# Matching a target work function within a set of films that contain silicon

15 films that contain silicon are candidates. Goal: work function 4.243 eV within 0.070 eV. The work function of each is computed in turn with PBEsol in GPAW.

Previously calculated mean nearest-neighbour distances of the candidates are as follows.

| candidate | crystal structure | film | mean nearest-neighbour distance (Å) |
|---|---|---|---|
| SrSi2(11-20) | R-3m | 7.8 Å | 2.56 |
| VSiC2(11-20) | P3m1 | 6.2 Å | 1.85 |
| YSi2(11-20) | P6/mmm | 8.1 Å | 2.56 |
| Ta2NbSi2Ge4(001) | C222 | 6.7 Å | 2.63 |
| WSiC2(11-20) | R3m | 9.3 Å | 1.90 |
| Ti2SiGe(100) | Pmn2_1 | 9.2 Å | 2.49 |
| TiMoSi2Ge2(100) | C2 | 4.2 Å | 2.56 |
| TaSiAs(100) | P4/nmm | 7.0 Å | 2.56 |
| Ru2SiGe(110) | P4/mmm | 4.2 Å | 2.48 |
| WSiGe(010) | Pmmn | 8.0 Å | 2.59 |
| WMo2Si6(001) | C222 | 6.6 Å | 2.52 |
| CoPtSiGe(110) | P4mm | 7.0 Å | 2.35 |
| BaSi2(10-11) | CdI2 type | 11.6 Å | 2.69 |
| TiIrSi2(010) | Pmc2_1 | 4.6 Å | 2.42 |
| HfTa2Si6(001) | C222 | 6.6 Å | 2.58 |

The choice relies on earlier results for films that contain silicon: where the mean nearest-neighbour distance is larger, the work function is mostly smaller.

Starting with TiMoSi2Ge2(100), the calculation gives 4.631 eV. A candidate with a larger mean nearest-neighbour distance should bring the value down. The next one is BaSi2(10-11), whose mean nearest-neighbour distance is 2.69 Å, and it gives 3.209 eV. By a linear estimate from the last two results, the target lies at about 2.60 Å in mean nearest-neighbour distance. Next is WSiGe(010) (2.59 Å): 4.523 eV. A straight line through the last two results puts the target at a mean nearest-neighbour distance of about 2.61 Å. Nearest among those left: Ta2NbSi2Ge4(001) (2.63 Å), giving 4.284 eV. This is the crystal that was sought. The search ends.